Which of 10 films that contain phosphorus has an ionisation energy of 5.61 eV, within 0.05 eV? I calculate the ionisation energy with PBE in SIESTA, one candidate at a time. The crystal structures come from an earlier relaxation with PBEsol. Here is the band gap of each candidate, as known from previous calculations.

| candidate | crystal structure | film | band gap (eV) |
|---|---|---|---|
| GaPO4(100) | I-4 | 4.9 Å | 3.086 |
| AlIn4As3P2(100) | C2 | 9.4 Å | 0.980 |
| AlGa2P3(100) | Imm2 | 3.9 Å | 1.992 |
| Al2GaIn2P5(11-20) | R3m | 8.0 Å | 1.352 |
| BaSrPI(11-20) | R3m | 6.9 Å | 0.837 |
| B2PN(11-20) | R3m | 8.7 Å | 0.203 |
| Ga2PN(100) | Pmn2_1 | 7.0 Å | 2.059 |
| Al3In2As3P2(11-20) | R3m | 8.1 Å | 1.266 |
| ScP(11-20) | P6_3/mmc | 3.7 Å | 0.988 |
| In2AsP(11-20) | R3m | 4.2 Å | 1.738 |

For films that contain phosphorus, a larger band gap has mostly gone with a higher ionisation energy in earlier results, and this guides my choice.

The first candidate is Al2GaIn2P5(11-20), and its ionisation energy comes out as 5.37 eV.

Too low. The next candidate should have a larger band gap, so I pick AlGa2P3(100) (1.992 eV), which gives 5.62 eV.

This is the crystal I was looking for, so the search ends after two runs.